# On the choice of share of In replaced by Al that gives In6AsP5 (R3) a desired lattice parameter a

Calculations with PBE in VASP are used to determine the share of In replaced by Al at which In6AsP5 (R3) attains a lattice parameter a of 6.8567 Å, to within 0.0300 Å. At our disposal are runs at the settings 0, 16.7, 50, 83.3 and 100 % and at no others, and it is within this set that the answer has to be found.

Starting at 50 %, one obtains 7.0307 Å. Being too high, this calls for a change of setting, but its direction cannot be told from one run. A second run at 83.3 % gives 6.8592 Å. With this value inside the tolerance, the search comes to an end.